The task is to find the strain along [001] under uniaxial stress at which SiO2 (rutile) has a minimum direct gap of 7.0 eV, allowing a deviation of 0.1 eV. To do so, we perform calculations with HSE06 in Quantum ESPRESSO. The crystal structures used here had previously been relaxed with PBEsol. In the present case, a calculation can be run at 0, +1, +2 and +3 % only.

The first run, at +2 %, gives 7.2 eV.

So far the result is too high. To find out which direction lowers it, we try +1 % and obtain 7.3 eV.

The last step went the wrong way, so we turn to the other side and try +3 %. This gives 7.0 eV.

The value agrees with the target of 7.0 eV within the tolerance, which concludes the search after three runs.